## Which of the crystals of space group R-3m has the wanted mean nearest-neighbour distance

Which of these 13 crystals of space group R-3m has a mean nearest-neighbour distance of 2.837 Å, within 0.050 Å? We find out by calculating one candidate after another with PBEsol in VASP 6.6.1. The mean atomic mass is known for all candidates. Here it is:

| candidate | mean atomic mass (u) |
|---|---|
| Mg5Cd2O7 | 32.7 |
| Lu3N2 | 110.6 |
| V3BiSb | 96.7 |
| TaNb | 136.9 |
| ZrZnH6 | 20.3 |
| RbBiTe2 | 137.4 |
| CaZr4O8 | 41.0 |
| FeCo2Pd4 | 85.6 |
| Bi | 209.0 |
| Ba2SrP2O8 | 42.5 |
| Li4NbCo3O8 | 26.6 |
| CoNiCu2 | 61.2 |
| Hf5As4C | 120.4 |

Earlier results on crystals of space group R-3m link the two properties. Where the mean atomic mass is higher, the mean nearest-neighbour distance is mostly larger as well, and this guides which candidate to try. First candidate: Mg5Cd2O7. Its mean nearest-neighbour distance comes out at 2.150 Å. Too low, so we go to a higher mean atomic mass: Hf5As4C (120.4 u), which gives 2.569 Å. Too low. So next a crystal with a higher mean atomic mass: RbBiTe2, whose mean atomic mass is 137.4 u. It gives 3.263 Å. The last two results, on a straight line, point to a mean atomic mass of about 127.0 u. TaNb is closest with 136.9 u and gives 2.817 Å. That settles it. This crystal is the one looked for.